The goal is a formation energy of −0.671 eV/atom, within 0.090 eV/atom, among 10 crystals that contain tantalum. We calculate candidates one by one with PBEsol in VASP.

We start from the mean atomic mass, already known for all candidates:

| candidate | mean atomic mass (u) |
|---|---|
| TaAlW5Mo (R3m) | 152.89 |
| Ta3NbAl12 (Im-3m) | 59.97 |
| TaWC2 (P-3m1) | 97.20 |
| Ta4NbC5 (R-3m) | 87.68 |
| BaSrTa2N2O4 (I-42m) | 67.89 |
| HfTa2W2C5 (Imm2) | 96.81 |
| HfTaSi2 (R-3m) | 103.90 |
| Ta3SnS6 (P6_3/mcm) | 85.39 |
| HfTaNbSi6 (P2) | 68.98 |
| Li2TaNbO6 (Pmm2) | 38.37 |

For crystals that contain tantalum, earlier results link a higher mean atomic mass to a higher formation energy in most cases, and we pick candidates accordingly. Our first calculation, for Ta3SnS6, yields −1.101 eV/atom. Too low, so we pick TaWC2, with a higher mean atomic mass of 97.20 u, and get −0.117 eV/atom. From the last two points, a straight line gave about 90.55 u for the mean atomic mass at the target. Ta4NbC5, with 87.68 u, was nearest among those left and gave −0.666 eV/atom. This crystal matches the target of −0.671 eV/atom, and the search ends.